Si3Sn2Pb2C3 (R3m): which pressure gives a lattice parameter c of 55.465 Å, to within 0.200 Å? Calculations with LDA in the unnamed plane-wave code should answer this. Calculations are limited to the settings 0, 4, 8, 12 and 16 GPa.

First run at 0 GPa: 59.674 Å.

4 GPa next, because the value is too high and pressure usually shortens the lattice parameters. Result: 57.531 Å.

Drawing a straight line through the last two points puts the target near 7.9 GPa. The closest setting on offer is 8 GPa. Result: 56.714 Å.

Not there yet, though the trend is right. The run at 12 GPa gives 56.084 Å.

From a linear estimate the target lies at about 15.9 GPa. The run at 16 GPa, as near as is available, gives 55.516 Å.

This is close enough to 55.465 Å, so the search ends here, after five runs.